Searching films that contain oxygen for a given band gap

Take 9 films that contain oxygen. We're looking for a band gap of 3.4 eV, to within 0.1 eV. We compute one candidate at a time, with PBEsol in GPAW. The table below shows the mean nearest-neighbour distance for each candidate. We have these from earlier calculations.

| candidate | crystal structure | film | mean nearest-neighbour distance (Å) |
|---|---|---|---|
| TaAlO4(110) | I4_1md | 6.9 Å | 1.87 |
| BaSeO3(100) | P2_1/m | 8.9 Å | 1.90 |
| HfTaO4(101) | P4/mmm | 5.8 Å | 2.11 |
| CdPbO2(010) | P2_1/m | 4.0 Å | 2.03 |
| Sr2HfTiO6(100) | I4/m | 5.6 Å | 2.01 |
| ZrHfO4(110) | I4_1/a | 5.4 Å | 2.05 |
| ZrO2(100) | P4_2/nmc | 7.2 Å | 2.00 |
| CuScO2(11-20) | P6_3/mmc | 4.8 Å | 1.88 |
| SiO2(100) | rutile | 14.7 Å | 1.76 |

For films that contain oxygen, a larger mean nearest-neighbour distance mostly goes with a smaller band gap. That is what earlier results show. So it guides our choice.

We start with HfTaO4(101). Its band gap comes out at 0.0 eV. The value is too low, so we move to a smaller mean nearest-neighbour distance. We take TaAlO4(110) (1.87 Å) and get 3.4 eV. This crystal fits. The search ends here.